**Target in-plane stress for ScAl3 (Cu3Au type): search over biaxial strain in the (001) plane**

Task: find the biaxial strain in the (001) plane at which the in-plane stress of ScAl3 (Cu3Au type) reaches -3.2 GPa, within 0.3 GPa. Each run calculates the in-plane stress with PBE in GPAW. Calculations can be run at -1.5, -0.75, +0.75 and +1.5 % and at no other settings.

A first run at -0.75 % yields -1.5 GPa. The value is too high, and more stretching needs more tensile stress. The next setting is therefore -1.5 %, with a result of -3.2 GPa. This is within the tolerance, so the search ends.